This search looks for the pressure at which the volume per atom of CoNi4Si10 (I4/m) equals 12.435 Å³, to within 0.030 Å³. All runs are done with LDA in VASP 6.6.1. Runs can only be done at 0, 2.5, 5 and 10 GPa.

The first run, at 0 GPa, gives 12.626 Å³. The current result is too high, and pressure lowers the volume per atom. The search therefore continues with 5 GPa, which gives 12.286 Å³. By a linear estimate from the last two runs, the target lies at about 2.8 GPa. The next run uses the nearest setting, 2.5 GPa, and gives 12.450 Å³. That meets the target within the tolerance, so the search finishes with three runs.